We determine the pressure at which BaZrSe3 (P6_3/mmc) has a lattice parameter c of 6.4128 Å. The tolerance is 0.0090 Å. Calculations use MACE-MPA-0 as implemented in MACE 0.3.16. Calculations are available only at 0, 1, 2 and 3 GPa.

Our first run uses 0 GPa and returns 6.4763 Å. The result to date is too high. The next step follows from the fact that pressure usually shortens the lattice parameters. Setting 1 GPa gives 6.4151 Å. It matches 6.4128 Å within the tolerance. The search ends after two runs.